Strain along [11-20] under uniaxial stress as a control on the transverse strain of Ga4TeSe3 (P3m1)

The question here concerns Ga4TeSe3 (P3m1): for what strain along [11-20] under uniaxial stress is its transverse strain equal to -0.430 %, within 0.060 %? I address it with PBE+D3(BJ), as implemented in VASP. The available data are limited to the settings -2.4, -1.2, +1.2 and +2.4 %.

At +1.2 %, the starting point, the result is -0.263 %. The value so far is too high. Since a crystal that is stretched in one direction usually shrinks across it, I move to +2.4 %, which gives -0.542 %. No setting meets the tolerance. The target of -0.430 % lies between the results for +1.2 % and +2.4 %, two neighbouring settings, but neither comes close enough. The nearer of the two is +2.4 %, with -0.542 %, and a straight line between the two results reaches the target at about +1.9 %.